Problem: at which volume per atom does the pressure of Zr (bcc) reach -7.3 GPa, to within 0.2 GPa? We answer this with LDA calculations in the unnamed code. Keep in mind that calculations are available only at 18.665, 19.514, 20.362, 22.059, 22.908, 22.974 and 23.754 Å³, so the answer has to be one of these settings.

At 20.362 Å³, the first calculation yields 4.0 GPa. So far the result is too high. Recall that a smaller volume means a higher pressure. Following that, we try 22.974 Å³ next and obtain -7.4 GPa. At 22.974 Å³ we obtain -7.4 GPa, which is close enough to -7.3 GPa. The search took two runs.